The aim was to find the biaxial strain in its plane at which the electron affinity of CaZnCl4 (single layer) reached 3.703 eV, within 0.008 eV. This was determined by calculations with revPBE+D3 in GPAW. The crystal structures had been relaxed beforehand with PBE. At no setting other than 0, +0.75, +1.5 and +3 % was a run possible.

At 0 %, the starting point, the result was 3.663 eV.

At the outermost setting, the first run had returned a value below the target. The search continued on the one remaining side with +0.75 %, which gave 3.700 eV. With this value inside the tolerance, the search was complete after two runs.